The search covers 13 crystals of space group R-3m, looking for an effective electron mass of 0.404 mₑ give or take 0.010 mₑ. Each candidate is calculated in turn, with PBE in FLEUR. Relaxation of the structures was done first, with PBEsol. Earlier calculations give the minimum direct gap of each candidate, as listed below.

| candidate | minimum direct gap (eV) |
|---|---|
| RbLuF4 | 6.456 |
| MgO | 4.139 |
| CdPbSe2 | 0.758 |
| Ga3InCd2O8 | 1.498 |
| Mg2ZnCdS4 | 1.550 |
| KInS2 | 2.251 |
| CaZnO2 | 3.188 |
| KYS2 | 2.972 |
| K4HgAs2 | 0.884 |
| Y4InN5 | 1.176 |
| SrPbF4 | 5.013 |
| InAlN2 | 2.361 |
| MgPbS2 | 1.419 |

Earlier results suggest a rule for crystals of space group R-3m. Those with a larger minimum direct gap mostly show a larger effective electron mass, and the next candidate is picked accordingly. First candidate: SrPbF4. It gives 0.602 mₑ. Since the value is too high, InAlN2 is chosen for its smaller minimum direct gap of 2.361 eV. Its result is 0.188 mₑ. Linear estimate from the last two results: a minimum direct gap of about 3.745 eV. The closest remaining candidate is MgO, at 4.139 eV. It gives 0.405 mₑ. This crystal is the one sought. The search is complete after three runs.